The question is which of 15 crystals that contain beryllium has a band gap of 1.666 eV, within 0.300 eV. The band gap was calculated for one candidate at a time, with LDA in Quantum ESPRESSO. The table below gives the mean nearest-neighbour distance of the candidates, taken from earlier calculations.

| candidate | structure | mean nearest-neighbour distance (Å) |
|---|---|---|
| CaBe2P2 | P-3m1 | 2.326 |
| BeRh | CsCl type | 2.367 |
| NaBeAs | P6_3/mmc | 2.470 |
| BeH2 | rutile | 1.553 |
| BeO | P4_2/mnm | 1.598 |
| Be2TeSe | P-4m2 | 2.277 |
| BeSe | NiAs type | 2.416 |
| BeCdNCl | P3m1 | 1.860 |
| BeO | wurtzite | 1.624 |
| BeS | zinc blende | 2.076 |
| NaBeP | P6_3/mmc | 2.393 |
| Be3HgSe2S2 | Pmm2 | 2.184 |
| BeCd2Te2Se | P3m1 | 2.547 |
| MgBeSe2 | P3m1 | 2.289 |
| BeSe | zinc blende | 2.202 |

Earlier results for crystals that contain beryllium show that those with a larger mean nearest-neighbour distance mostly have a smaller band gap, and this is used to guide the choice of candidates.

Starting with CaBe2P2, the result is 0.555 eV. Too low, so BeSe (zinc blende) was next, as its mean nearest-neighbour distance of 2.202 Å is smaller. The result was 2.392 eV. Draw a straight line through the last two points. It reaches the target at a mean nearest-neighbour distance of roughly 2.251 Å. Be2TeSe, at 2.277 Å, is the closest match left. It gives 1.632 eV. With this result, the crystal sought has been found, after three runs.